Screening crystals of four elements for a target minimum direct gap

This search identifies, among 11 crystals of four elements, a crystal whose minimum direct gap equals 3.466 eV within 0.100 eV, calculating one candidate at a time (RPBE, GPAW). Structures were relaxed beforehand with r2SCAN.

For guidance, the mean atomic mass of each candidate is listed:

| candidate | mean atomic mass (u) |
|---|---|
| Ba2HfTiO6 (P4/mmm) | 59.7 |
| ZnBeHgTe3 (Cm) | 109.6 |
| CsGeI2Br (P4/mmm) | 107.8 |
| NbCu3Se3S (R3m) | 69.1 |
| MgZnHgTe3 (Cm) | 112.2 |
| AlGa2SbAs2 (Pm) | 73.0 |
| Sr2HfPbO6 (Fm-3m) | 65.7 |
| ZrHf2TiO8 (P-42m) | 52.0 |
| Hf2TiSiO8 (I-4m2) | 46.7 |
| SiGeSnSe6 (Cc) | 77.0 |
| Ba3SrNb2O9 (P6_3/mmc) | 55.3 |

Earlier results show that crystals of four elements with a higher mean atomic mass mostly have a smaller minimum direct gap. The selection follows this trend.

1. For ZnBeHgTe3, the first candidate, the minimum direct gap is 1.067 eV.
2. To raise the result, the next candidate has a lower mean atomic mass: Sr2HfPbO6 at 65.7 u, yielding 2.764 eV.
3. A linear estimate places the target near a mean atomic mass of 47.5 u. The closest remaining candidate, Hf2TiSiO8 at 46.7 u, yields 3.794 eV.
4. Joining the last two results by a straight line gives a mean atomic mass of about 52.8 u for the target. ZrHf2TiO8, with 52.0 u, is nearest and gives 3.484 eV.

This crystal meets the target of 3.466 eV, ending the search after four runs.